## Adjusting the pressure to set the lattice parameter a of Zn3SO2 (Imm2)

We want to find the pressure at which Zn3SO2 (Imm2) has a lattice parameter a of 3.43 Å, give or take 0.01 Å. The runs use PBE in VASP. We can run the calculation at 0, 3, 6 and 12 GPa, and at no other setting.

At 0 GPa, the first calculation gives 3.48 Å. The result so far is too high, and pressure usually shortens the lattice parameters. On that basis the search continues with 6 GPa, which returns 3.43 Å. Since this is within the tolerance, we stop here.